The question was at which biaxial strain in the (110) plane the mean nearest-neighbour distance of C (diamond) reached 1.498 Å, within 0.003 Å. We answered it with PET-OMat-S+D3(BJ) calculations in UPET 0.3.1. The available settings were -3, -1.5, 0, +1.5 and +3 %. No others could be used.

The first run was at 0 %. It gave 1.541 Å. Stretching a crystal usually moves its atoms apart. The value so far was too high, so this fixed the side to search. We ran -3 % and obtained 1.499 Å. This was within the tolerance. The search stopped.